Exercise: which of 10 films with (11-20) faces has an electron affinity of 3.99 eV, within 0.04 eV? The electron affinity is calculated one candidate at a time with HSEsol in VASP. Structural relaxation was carried out separately, with PBEsol, prior to these calculations.

Values of band gap for the candidates, known from earlier calculations, are given in the table.

```
candidate             crystal structure                     film  band gap (eV)
SnPbSe2(11-20)                     R-3m                    4.3 Å           1.74
Ga2In2AsPN2(11-20)                    –    7 Å, P at the surface           0.38
Ca6Pb4S5F10(11-20)                    –  10 Å, Pb at the surface           3.07
ZnHgS2(11-20)                         –    8 Å, S at the surface           2.34
Ga2In2SbAsN2(11-20)                   –   7 Å, Sb at the surface           0.44
In20Sb2As3P15(11-20)                  –  10 Å, Sb at the surface           1.45
CdHg2Te3(11-20)                    P3m1                    9.2 Å           1.45
CdHgSeS(11-20)                      R3m                    4.2 Å           2.39
Cd2HgTe2Se(11-20)                  P3m1                    6.8 Å           1.89
Al4SbAs2P(11-20)                    R3m                    8.1 Å           1.49
```

For films with (11-20) faces, earlier results indicate that the electron affinity is mostly smaller where the band gap is larger. The choice of candidates follows this trend.

The first candidate is SnPbSe2(11-20). Its electron affinity comes out as 3.35 eV.

The result is below target, so a smaller band gap is called for. Ga2In2SbAsN2(11-20) has 0.44 eV and comes out at 4.35 eV.

The value exceeds the target, so the choice moves to a larger band gap. In20Sb2As3P15(11-20) (1.45 eV) gives 3.99 eV.

Since this agrees with the target 3.99 eV, the crystal sought has been found.